Matching a wanted band gap among films that contain indium

To find a band gap of 0.940 eV, within 0.040 eV, among 12 films that contain indium, we calculate the band gap of single candidates in turn, with PBE in VASP.

We start from values of mean nearest-neighbour distance that were already calculated for every candidate:

| candidate | crystal structure | film | mean nearest-neighbour distance (Å) |
|---|---|---|---|
| Al5Ga3In2N10(11-20) | – | 8 Å, In at the surface | 1.895 |
| Al5In(010) | C2/m | 4.5 Å | 2.946 |
| In2TeC(11-20) | R3m | 4.0 Å | 2.317 |
| Ga4InAs5(100) | Imm2 | 8.3 Å | 2.491 |
| InPbTe2(11-20) | R-3m | 6.8 Å | 3.092 |
| GaIn2Sb2P(010) | Imm2 | 13.3 Å | 2.613 |
| ZrInCuBi(100) | P4/nmm | 6.3 Å | 2.871 |
| In2SbAs(11-20) | P3m1 | 9.1 Å | 2.706 |
| InAlN2(110) | I-42d | 10.1 Å | 1.935 |
| InSbTe3(010) | Cc | 12.2 Å | 2.813 |
| InNiCu(11-20) | P3m1 | 8.4 Å | 2.589 |
| AlIn2N3(100) | Cmc2_1 | 10.3 Å | 1.980 |

For films that contain indium, earlier results suggest that mean nearest-neighbour distance and band gap mostly move in opposite directions. A candidate with a larger mean nearest-neighbour distance is therefore likely to have a smaller band gap, and we choose accordingly.

Starting with InNiCu(11-20), we obtain 0.000 eV. We fall short of the target, so the next candidate is Al5Ga3In2N10(11-20), with a smaller mean nearest-neighbour distance of 1.895 Å. Its result is 1.247 eV. Joining the last two results by a straight line, we expect the target at a mean nearest-neighbour distance near 2.066 Å. The closest remaining candidate is AlIn2N3(100) (1.980 Å), which gives 0.784 eV. A straight line through the last two results puts the target at a mean nearest-neighbour distance of about 1.951 Å. Among the crystals left, InAlN2(110) comes nearest, with 1.935 Å, and it gives 0.943 eV. The search is finished, since this crystal comes close enough to 0.940 eV. It took four runs.